Calculations with PBE+SOC in FLEUR MaX-R8.1 are used to determine the pressure at which RuMoN2 (R-3m) has a Fermi velocity of 4.51 ×10⁵ m/s, within 0.01 ×10⁵ m/s. For the relaxation of the structures, which was done first, r2SCAN was used. Calculations are available only at 0, 2, 4, 6 and 8 GPa, so the question can be answered only for these settings.

The search begins at 0 GPa, where the result is 4.37 ×10⁵ m/s. Because the opening run at the extreme end of the range already produced a value below the target, the search could move in one direction only. At 2 GPa the result was 4.41 ×10⁵ m/s. Further along in the same direction, at 6 GPa, the calculation gives 4.48 ×10⁵ m/s, as the previous step was too short. According to a linear estimate from the last two runs, the target lies at about 7.7 GPa. A run at the nearest available setting, 8 GPa, gives 4.51 ×10⁵ m/s. Since the target of 4.51 ×10⁵ m/s is met within the tolerance, the search stops here.